The target is a density of 5.704 g/cm³ for CrCuAsI (R3m), within 0.007 g/cm³, and the setting to find is the biaxial strain in the (0001) plane. The runs used PBE in VASP. The setup allows runs at 0, +1, +2 and +3 % and at no other settings.

The first setting is 0 %. The result is 5.760 g/cm³. The value so far is too high. Since stretching a crystal usually lowers its density, the next run was +1 %, which gave 5.708 g/cm³. The target is met at +1 %, with 5.708 g/cm³, after two runs in total.